# Picking out one of the crystals that contain bismuth by its band gap

So here's the problem: of 12 crystals that contain bismuth, which one has a band gap of 0.359 eV, to within 0.070 eV? We'll compute the band gap one candidate at a time, with PW91 in FLEUR. Just so it's clear, the relaxation of the structures was done earlier, with PBE+D3(BJ).

Here's the mean atomic mass of each candidate, known before we start.

```json
[
  {"candidate": "Bi2SeSCl2", "structure": "Pmc2_1", "mean atomic mass (u)": 100},
  {"candidate": "Bi2S3", "structure": "R-3m", "mean atomic mass (u)": 103},
  {"candidate": "ScBiTe2S", "structure": "R3m", "mean atomic mass (u)": 108},
  {"candidate": "NbBi2SbI2", "structure": "P-6m2", "mean atomic mass (u)": 148},
  {"candidate": "Bi4Se3S3", "structure": "P2/m", "mean atomic mass (u)": 117},
  {"candidate": "Bi2Se3", "structure": "R-3m", "mean atomic mass (u)": 131},
  {"candidate": "BiSeCl", "structure": "Pnma", "mean atomic mass (u)": 108},
  {"candidate": "BiSbTe2S", "structure": "R3m", "mean atomic mass (u)": 124},
  {"candidate": "BiPTe2", "structure": "P3m1", "mean atomic mass (u)": 124},
  {"candidate": "BiSCl", "structure": "Pnma", "mean atomic mass (u)": 92},
  {"candidate": "BiAsTe2", "structure": "P3m1", "mean atomic mass (u)": 135},
  {"candidate": "Bi2Te2S", "structure": "R3m", "mean atomic mass (u)": 141}
]
```

For crystals that contain bismuth, the mean atomic mass and the band gap have mostly moved in opposite directions in earlier results: a higher mean atomic mass, a smaller band gap. That tells us where to look next. First we calculate BiAsTe2. The result is 0.000 eV. The result is below the target, so we pick a crystal with a lower mean atomic mass, namely BiSbTe2S at 124 u, and get 0.183 eV. If we draw a straight line through the last two points, the target sits at a mean atomic mass near 113 u. The closest remaining candidate is Bi4Se3S3, at 117 u, which gives 0.338 eV. That meets the target of 0.359 eV within the tolerance, so this crystal is the answer. The search took three runs.